Biaxial strain in the (001) plane required for a given volume per atom in Zr2Ti2NbN5 (C2/m)

The biaxial strain in the (001) plane at which Zr2Ti2NbN5 (C2/m) attains a volume per atom of 10.679 Å³, within 0.020 Å³, is sought through calculations with r2SCAN in VASP. The runs are restricted to -3, -2, -1 and 0 %.

Run one, at 0 %, gives 10.828 Å³.

The value so far is too high. Since stretching a crystal usually gives it more volume, the next run uses −1 %, which gives 10.686 Å³. The result matches the target of 10.679 Å³ within the tolerance, so the search ends after two runs.